The task is to find the biaxial strain in its plane at which Ge5Sn3Se4S4 (single layer) has a film height of 8.06 Å, within 0.01 Å. For this, calculations are made with PBEsol in VASP. Runs are restricted to a fixed set of settings, namely 0, +1, +2 and +3 %.

The first run is made at 0 %, and a value of 8.17 Å is obtained. A value that is too high was found at the first setting, which lies at the edge of the available range. All remaining candidates are on one side of it. +2 % is therefore chosen, and the result is 8.10 Å. If a straight line is drawn through the last two results, the target is reached at about +3.1 %. The run is made at the nearest available setting, +3 %, and gives 8.06 Å. The required accuracy has been reached, and the search is finished with three runs.